To find which of 12 films with (11-20) faces reaches an ionisation energy of 6.0 eV to within 0.1 eV, candidates were calculated in turn using PBEsol+D3(BJ) as implemented in SIESTA.

The candidates and their band gap, as known from earlier calculations, are set out below.

```
candidate	crystal structure	film	band gap (eV)
Zn3Cd2S5(11-20)	R3m	7.8 Å	2.45
In2S3(11-20)	R-3c	9.9 Å	0.54
Zn2AsBr(11-20)	R3m	6.1 Å	1.63
CdZnS2(11-20)	P3m1	5.9 Å	2.53
Cd2HgS3(11-20)	P3m1	6.2 Å	1.64
MgZnO2(11-20)	P3m1	8.2 Å	2.24
CdS(11-20)	wurtzite	6.2 Å	2.26
RbLaF4(11-20)	R-3m	6.2 Å	5.98
LaAgF4(11-20)	R-3m	4.1 Å	3.73
Sr2IN(11-20)	R-3m	4.0 Å	1.57
AlInP2(11-20)	R3m	8.1 Å	1.33
ZnCdSe2(11-20)	R3m	8.3 Å	1.81
```

Among films with (11-20) faces, a larger band gap has in earlier results mostly gone with a higher ionisation energy, which served as a guide in choosing the next candidate. A calculation for RbLaF4(11-20), the first candidate, yields 6.7 eV. This is too high, so a crystal with a smaller band gap is taken next: LaAgF4(11-20), with a band gap of 3.73 eV. It gives 6.7 eV. The value being too high, the search turns to Zn3Cd2S5(11-20), which has a smaller band gap (2.45 eV). Its calculated value is 6.3 eV. According to a linear estimate, the target corresponds to a band gap of about 1.49 eV. The candidate closest to this among those left is Sr2IN(11-20) (1.57 eV), with a result of 2.5 eV. From the last two results, a linear estimate points to a band gap of about 2.38 eV. Among the crystals not yet calculated, CdS(11-20) lies nearest, at 2.26 eV, and gives 6.0 eV. This crystal is therefore the one that was sought, and the search ended there.